To find which of 14 crystals of three elements reaches a Young's modulus of 356.29 GPa within 10.00 GPa, the Young's modulus is calculated for one candidate after another with r2SCAN in VASP.

The table lists the volume per atom of every candidate, taken from earlier calculations.

| candidate | structure | volume per atom (Å³) |
|---|---|---|
| Cd6TeS5 | P31m | 26.905 |
| Al2InP3 | Imm2 | 22.044 |
| KTaO3 | Cmmm | 13.422 |
| GdGaO3 | cubic perovskite | 11.132 |
| GaTlSb2 | P-4m2 | 32.909 |
| Sc3InN4 | P4/mmm | 11.796 |
| MgTiN2 | I-42d | 12.474 |
| TaNbP2 | Imm2 | 15.841 |
| CsCaF3 | cubic perovskite | 18.485 |
| BaRuO3 | cubic perovskite | 13.049 |
| CdSnP2 | I-42d | 25.531 |
| SnSiO4 | Cmmm | 9.861 |
| Hf2SiN4 | spinel | 11.456 |
| AlGaRu2 | Heusler | 13.380 |

Trend from earlier results, limited to crystals of three elements: larger volume per atom, mostly lower Young's modulus. Candidates are picked accordingly.

The search starts with CdSnP2, which gives 82.02 GPa. The result falls short of the target. Next is a crystal with a smaller volume per atom, SnSiO4 (9.861 Å³), which gives 356.99 GPa. This is the crystal that was looked for, after two runs.